The task is to pick out, from 12 crystals that contain zirconium, a crystal whose mean nearest-neighbour distance is 2.223 Å within 0.030 Å. Candidates are run one after another with PBEsol in Quantum ESPRESSO. The mean atomic mass of each candidate is already known:

```
candidate  structure  mean atomic mass (u)
ZrAlPd2      Heusler                 82.76
ZrGe3O8         Cmmm                 36.43
ZrHfSi2       Pmc2_1                 81.47
ZrAl2Ru        F-43m                 61.56
ZrHfN2            C2                 74.43
ZrSiO4         F-43m                 30.55
Zr2N2O        I4/mmm                 45.29
ZrTi2GeO8      I-42m                 32.30
ZrHfS4         I-4m2                 66.33
ZrHfS4         P-4m2                 66.33
ZrGeN2          R-3m                 47.97
BaSrZr2O6       Amm2                 50.34
```

Earlier results for crystals that contain zirconium show that those with a higher mean atomic mass mostly have a larger mean nearest-neighbour distance. Used this to choose the next candidate. First candidate: ZrTi2GeO8, mean nearest-neighbour distance 1.867 Å. Too low, so next a crystal with a higher mean atomic mass: BaSrZr2O6 (mean atomic mass 50.34 u), which gives 2.205 Å. Match found: this is the crystal that was looked for. Search closed.